Runs with PBEsol in VASP 6.6.1 are used to determine the biaxial strain in the (100) plane at which HfSi3Ge3C (Pmm2) has a mean nearest-neighbour distance of 2.1564 Å, within 0.0010 Å. Results can only be obtained for -3, -2, -1 and 0 %.

A first run at 0 % yields 2.1763 Å.

At this stage the result is too high. It is known that stretching a crystal usually moves its atoms apart, so the search moved to -2 %, which gave 2.1640 Å.

A linear estimate from the last two runs puts the target at roughly -3.2 %. The closest setting available is -3 %, and it gives 2.1565 Å.

The run at -3 % gives 2.1565 Å, which meets the target of 2.1564 Å. This took three runs in all.